For ZnSiN2 (R3m), which thickness of a film with (11-20) faces brings the surface energy to 1.518 J/m²? We accept a result within 0.001 J/m². Calculations are done with PET-MAD-S 1.6+D3(BJ), using UPET. The setting is limited to a fixed set. It can take 4.6, 6.1, 7.6 and 9.2 Å, and nothing in between.

The search begins at 6.1 Å, where the value is 1.522 J/m².

Too high. With one point the direction is unclear. A second run at 9.2 Å gives 1.456 J/m².

The results at 6.1 Å and 9.2 Å bracket the target. We try 7.6 Å, which lies between them. The value is 1.519 J/m².

The tolerance is met, and no further run is needed.